For SiGeSn2Se8 (single layer), the biaxial strain in its plane is sought that yields a mean nearest-neighbour distance of 2.6135 Å, with a tolerance of 0.0020 Å. Answers are obtained from PW91 calculations carried out with GPAW 26.7.0. Calculations could be carried out only at 0, +1.2, +2.4 and +4.8 %.

At +2.4 %, the first result is 2.5897 Å.

The current value is too low. As stretching a crystal usually moves its atoms apart, the appropriate next setting is +4.8 %, for which the calculation returned 2.6131 Å. This falls within the tolerance, and the search is accordingly concluded.